Question: at which strain along [001] under uniaxial stress does the volume per atom of LaB6 (Pm-3m) reach 10.35 Å³, within 0.01 Å³? Answered with optB88-vdW calculations in CP2K 2026.2. Runs are limited to -1.5, -0.75, 0, +0.75 and +1.5 %.

Starting at 0 %, the result is 10.29 Å³.

The value so far is too low. Since stretching a crystal usually gives it more volume, the next setting is +1.5 %, which gives 10.42 Å³.

From a linear estimate, the target lies at about +0.69 %. Running the nearest setting, +0.75 %: 10.36 Å³.

That lies close enough to the target of 10.35 Å³, and the search stops here after three runs.

The full set of runs follows, in order of execution.

| strain (%) | volume per atom (Å³) |
|---|---|
| 0 | 10.29 |
| 1.5 | 10.42 |
| 0.75 | 10.36 |